Tuning of the mean nearest-neighbour distance of Al3GaAsP3 (R3m) by strain along [0001] under uniaxial stress

For Al3GaAsP3 (R3m), the strain along [0001] under uniaxial stress giving a mean nearest-neighbour distance of 2.3778 Å within 0.0008 Å is located with MACE-MPA-0+D3(BJ) calculations in MACE. Results can be obtained at 0, +1, +2 and +3 % and at no intermediate or additional settings.

The calculation at +1 % yields 2.3734 Å. It is known that stretching a crystal usually moves its atoms apart. With the current value too low, +2 % was therefore chosen next, and 2.3782 Å was obtained. With this, 2.3778 Å is matched within the tolerance after two runs, and the search is closed. Interpolating between the runs, a value of exactly 2.3778 Å is expected at about +1.92 %.